Find, among 13 crystals of four elements, one with an effective hole mass of 1.349 mₑ within 0.050 mₑ. Each candidate is calculated in turn with r2SCAN in VASP. From earlier calculations, the candidates have the following values of band gap.

| candidate | band gap (eV) |
|---|---|
| Mg2GaIn3O8 (R-3m) | 2.648 |
| Zn2SiGeSb4 (Pc) | 0.301 |
| Sc3Al3Ga2N8 (Cm) | 1.929 |
| YSc5In2N8 (R3m) | 1.014 |
| SrAlSnH (P3m1) | 0.861 |
| Sc3AlIn2N6 (P2/m) | 1.393 |
| Cs3Mg3Br7Cl2 (C2/m) | 4.694 |
| Sc2BeP2S (P-6m2) | 0.728 |
| Y2In3BN6 (Cm) | 0.894 |
| La2BeSb2Te (P-6m2) | 0.917 |
| HfSiGe2O8 (C2/m) | 3.134 |
| CsSnICl2 (P4/mmm) | 0.529 |
| ScAl2In3N6 (P2/m) | 1.466 |

For crystals of four elements, earlier results show that those with a larger band gap mostly have a larger effective hole mass, so the choice follows band gap.

Candidate 1 is ScAl2In3N6, which gives 0.518 mₑ. Since the value is too low, HfSiGe2O8 follows, its band gap being larger at 3.134 eV. It yields 1.571 mₑ. By a straight line through the last two points, the target needs a band gap near 2.782 eV. Mg2GaIn3O8, with 2.648 eV, is closest among the rest and yields 1.360 mₑ. Its value matches 1.349 mₑ within the tolerance, so this is the crystal looked for.